Among 13 crystals that contain silver, which one has a shear modulus equal to 16 GPa, to within 1 GPa? We answer this by calculating the shear modulus of candidates in turn, using PET-MAD-S 1.6 in UPET. For each candidate the volume per atom has been calculated before, and the values are listed in the table.

```
candidate    structure  volume per atom (Å³)
Zn2Ag3            R-3m                  16.2
Li4AgI5         I4/mmm                  27.3
AgW3              P2/m                  16.2
In2Ag3Au3         Pmm2                  18.9
Mg3ScAg4         Im-3m                  18.7
LuAgSeS         I4_1md                  22.2
Na3AgF4          Pm-3m                  13.3
Cs2AgAsCl6       Fm-3m                  28.4
In2CuAg5            Pm                  17.6
Ag2SnTe2Se      Cmc2_1                  31.7
La4MgIn3Ag8      Pm-3m                  23.4
Al2CuAg           Imm2                  15.0
Cu2Ag3AuSn2         Pm                  17.5
```

Among crystals that contain silver, a larger volume per atom has mostly gone with a lower shear modulus in earlier results, and this guides which candidate to try.

The search opens with Al2CuAg, which gives 41 GPa. That is too high, so we turn to a crystal with a larger volume per atom: LuAgSeS, whose volume per atom is 22.2 Å³. It gives 29 GPa. A linear estimate from the last two results points to a volume per atom of roughly 30.0 Å³. Among those not yet tried, Cs2AgAsCl6 lies nearest with 28.4 Å³, and we obtain 14 GPa. The straight line through the last pair of results reaches the target at a volume per atom of about 27.6 Å³. We therefore take Li4AgI5, whose volume per atom is 27.3 Å³, and find 15 GPa. This is the crystal that meets the target of 16 GPa, and we stop after four runs.